Our target is a distance to the site's neighbours of 2.1524 Å for Sc2AlN3 (P2/m), within 0.0010 Å. We vary the share of N replaced by C and calculate each setting with LDA in CP2K 2026.2. Here the calculation accepts only a few settings, namely 0, 4.17, 8.33 and 16.67 %.

We begin at 16.67 %, which gives 2.1821 Å. Our first choice is the setting at one end of the range, and the result is too high. Only one side is left to search. We continue with 4.17 %, which gives 2.1594 Å. If we draw a straight line through the last two results, it hits the target near 0.3 %. At 0 %, the nearest setting, we obtain 2.1526 Å. That value lies close enough to the target, 2.1524 Å, and we stop after three runs.